### Ge9Pb (Imm2): setting density by strain along [100] under uniaxial stress

Search over strain along [100] under uniaxial stress for Ge9Pb (Imm2). Target density: 5.629 g/cm³ ± 0.006 g/cm³. Method GFN1-xTB, program tblite 0.8.0. The available settings are -4.5, -3, -1.5 and 0 %, and no others can be run.

Starting at 0 %: 5.555 g/cm³.
Current result: too low. Because stretching a crystal usually lowers its density, -3 % is the setting to try next. The run gives 5.628 g/cm³.
The target is met within tolerance after two runs. No further runs.